For MoN (P6_3mc), the mean nearest-neighbour distance is to be brought to 2.1476 Å within 0.0005 Å by choosing the biaxial strain in the (0001) plane. Runs use PET-OMAD-S in UPET. The available settings are -1.5, -0.75, 0, +0.75 and +1.5 %, and no others.

Starting at -1.5 %, the value comes out at 2.1450 Å. The value so far is too low. Since stretching a crystal usually moves its atoms apart, the next setting is -0.75 %, on the side this points to. It gives 2.1476 Å. That meets the target of 2.1476 Å within the tolerance, so no further runs are needed.